A chosen band gap for Si2GeN4 (P2_1/m), reached by varying the biaxial strain in the (001) plane

The question is at what biaxial strain in the (001) plane the band gap of Si2GeN4 (P2_1/m) equals 3.12 eV, give or take 0.01 eV. Each run is a PBEsol calculation in VASP 6.6.1. Relaxation of the structures was done separately, with PBE. Keep in mind that runs are restricted to -0.8, 0, +0.8 and +1.6 %.

Run one is at +0.8 % and yields 3.23 eV.

That is too high. One run alone does not tell which way to go, so the next is at 0 %. It gives 3.32 eV.

A straight line through the last two runs reaches the target at about +1.78 %. The nearest available setting is +1.6 %, which gives 3.12 eV.

That matches 3.12 eV within the tolerance, so no more runs are needed.

The table below lists every run so far, earliest first.

| strain (%) | band gap (eV) |
|---|---|
| 0.8 | 3.23 |
| 0 | 3.32 |
| 1.6 | 3.12 |